To identify the biaxial strain in the (010) plane giving a mean nearest-neighbour distance of 2.120 Å (tolerance 0.002 Å) for Ti4NbN5 (C2/m), we performed r2SCAN calculations in VASP at several settings. Runs are available at -1, 0, +1 and +2 % and at no other settings.

A calculation at 0 % gives a value of 2.108 Å.

Because stretching a crystal usually moves its atoms apart, a result that is too low points towards +2 %. The calculation at that setting gives 2.131 Å.

From the last two runs, a linear estimate puts the target at approximately +1.0 %. At +1 %, the closest available setting, the value is 2.120 Å.

With the target of 2.120 Å now matched within the tolerance, the search ends after three runs.